Among 10 crystals of space group P1 that contain sulfur, we seek one whose volume per atom is 23.370 Å³, within 0.700 Å³. Calculations with SevenNet-0 in SevenNet check the candidates one at a time. One property is known from the start: the mean atomic mass. The table lists it for every candidate.

\begin{tabular}{lr}
\hline
candidate & mean atomic mass (u) \\
\hline
Li4Mg2Sn2SeS7 & 38.6 \\
LiCuAgTeS3I & 66.1 \\
Al3GaTe2Se2S2 & 62.8 \\
Cd4TeSeS2 & 90.0 \\
Cd10Hg2Te10SeS & 121.3 \\
Si2GeSn3S12 & 48.3 \\
Li8SeS3O16 & 17.4 \\
AlGa3Te2Se2S2 & 71.3 \\
Li3AlGa2SO5 & 24.9 \\
Li2SeC2SN2 & 22.1 \\
\hline
\end{tabular}

For crystals of space group P1 that contain sulfur, earlier results point one way. When the mean atomic mass is higher, the volume per atom is mostly larger too. That helps decide which candidate to try.

For LiCuAgTeS3I, the first candidate, the volume per atom is 24.858 Å³. Too high. Al3GaTe2Se2S2 has a lower mean atomic mass, namely 62.8 u, so it comes next. It gives 28.476 Å³. This goes the wrong way. Al3GaTe2Se2S2 did not follow the trend, which shows that the mean atomic mass alone does not decide. We continue. To bring the value down, we need a lower mean atomic mass. Li4Mg2Sn2SeS7 has 38.6 u and gives 23.323 Å³. That matches the target of 23.370 Å³. The search ends here, after three runs.